Here the question is which of 10 point defects in crystals that contain zinc has a maximum gap near the Fermi level of 1.70 eV, within 0.05 eV. To answer it, I calculate the maximum gap near the Fermi level with PBE in VASP 6.6.1, one crystal at a time. The following table lists the distance to the site's neighbours for every candidate, as known from earlier calculations.

```
candidate   crystal structure                      defect  mean distance to neighbours (Å)
ZnAs                     Pbca                    6.25% Ga                            2.646
ZnCdW2O8                   P2                     12.5% N                            2.233
ZnCd2HgTe4                I-4  Bi-doped, cell of 32 atoms                            3.066
Zn4CdSe5                  R3m                    6.67% As                            2.435
ZnS                  wurtzite                     12.5% P                            2.334
ZnIn2Se4                I-42m                      25% Si                            2.327
Mg5ZnO6                  C2/m                     8.33% N                            2.144
MgZn2O3                Cmc2_1  La-doped, cell of 24 atoms                            2.270
ZnCdTeSe                 Pmm2  As-doped, cell of 32 atoms                            2.526
Mg2Zn3O5                  R3m  Cl-doped, cell of 30 atoms                            2.461
```

Among point defects in crystals that contain zinc, a larger distance to the site's neighbours mostly goes with a smaller maximum gap near the Fermi level, as earlier results show. This tells me which candidate to try.

The first candidate is Bi-doped ZnCd2HgTe4. Its maximum gap near the Fermi level comes out as 0.49 eV. The result lies below the target. Next I take ZnAs with 6.25% Ga, with a smaller distance to the site's neighbours of 2.646 Å, and obtain 0.21 eV. I expected ZnAs with 6.25% Ga to come closer, but its result moved away from the target. The distance to the site's neighbours is clearly not all that counts, so I continue. To bring the value up, I go to a crystal with a smaller distance to the site's neighbours: Mg5ZnO6 with 8.33% N (2.144 Å). It gives 2.57 eV. Fitting a straight line through the two latest results, I estimate a distance to the site's neighbours of about 2.329 Å. No remaining crystal is closer than ZnIn2Se4 with 25% Si, with 2.327 Å, which gives 0.56 eV. From the last two results, a straight line suggests a distance to the site's neighbours near 2.223 Å. I take ZnCdW2O8 with 12.5% N, the nearest of those left at 2.233 Å, and obtain 1.72 eV. This candidate is the one I wanted, found after five runs.